The aim is to find the strain along [001] under uniaxial stress at which NbTe4 (P4/mcc) has a density of 6.966 g/cm³, to within 0.005 g/cm³. The runs use TM in VASP 6.6.1. The choice is limited to 0, +0.75, +1.5 and +2.25 %. Settings in between can't be run.

At 0 %, the result is 6.998 g/cm³. So far the result is too high. We know that stretching a crystal usually lowers its density. That points to +0.75 %, which gives 6.969 g/cm³. Close enough to the target of 6.966 g/cm³. The search ends after two runs.